TaGe2 (P6_222): setting the volume per atom by changing the biaxial strain in the (0001) plane

For TaGe2 (P6_222), the biaxial strain in the (0001) plane is changed until the volume per atom is 16.53 Å³, within 0.02 Å³. All runs are done with CHGNet 0.3.0 in the chgnet package. Only the values 0, +0.75, +1.5 and +2.25 % can be sampled in the calculations.

The search begins at 0 %, which gives 16.41 Å³. The last value was too low. It is known that stretching a crystal usually gives it more volume. This points to +0.75 % as the next setting. The run gave 16.53 Å³. The result is within the tolerance, so the search stops. In total we made two runs.